**CuRu2P2I2 (F-43m): setting the transverse strain by means of strain along [111] under uniaxial stress**

The aim is to find the strain along [111] under uniaxial stress at which the transverse strain of CuRu2P2I2 (F-43m) reaches 0.260 %, within 0.020 %. This is determined by calculations with PET-MAD-S 1.6 in UPET. Runs can be carried out at -1, -0.5, +0.5 and +1 % only.

Starting at +1 %, the value obtained is -0.211 %. With the value too low, the relation that a crystal that is stretched in one direction usually shrinks across it determines the side on which to continue. The run at -0.5 % returns 0.134 %. The straight line through the two latest results crosses the target at about -1.05 %. Accordingly, the next run is made at -1 %, the closest available setting. It gives 0.251 %. The result matches the target within the tolerance, and the workflow stops after three runs.